# Finding the biaxial strain in the (001) plane that gives Fe5Co2 (Fmmm) a chosen mean nearest-neighbour distance

We want the mean nearest-neighbour distance of Fe5Co2 (Fmmm) to come to 2.4090 Å, give or take 0.0004 Å, by changing the biaxial strain in the (001) plane. Each run is a calculation with PBEsol in VASP 6.6.1. Only the following settings are available for runs: 0, +0.8, +1.6 and +2.4 %.

At 0 %, the starting point, the result is 2.4142 Å. The result at the extreme setting exceeds the target, which leaves settings on a single side. Of these, +1.6 % is the next to run, and it returns 2.4091 Å. The result at +1.6 %, 2.4091 Å, is close enough to 2.4090 Å, and we stop after two runs.